For MgCu2 (I4_1/amd), which share of Mg replaced by Cd gives a density of 9.332 g/cm³, within 0.200 g/cm³? We answer this with calculations in GPAW 26.7.0, using r2SCAN. Calculations can be run only at the following settings: 0, 25, 50, 75 and 100 %.

The search starts at 25 %. The result there is 6.760 g/cm³. The value is too low. A single run cannot tell us in which direction to move, so we try 0 % next, which gives 5.911 g/cm³. The last step led away from the target, so we change direction and run at 75 %. The result is 8.404 g/cm³. The last step helped but did not reach the target. The next run, further along at 100 %, gives 9.193 g/cm³. That is close enough to the target to count, and the search ends here.

Taken together, the runs form the table below, arranged in the order in which they were made.

```
share replaced (%)  density (g/cm³)
25                            6.760
0                             5.911
75                            8.404
100                           9.193
```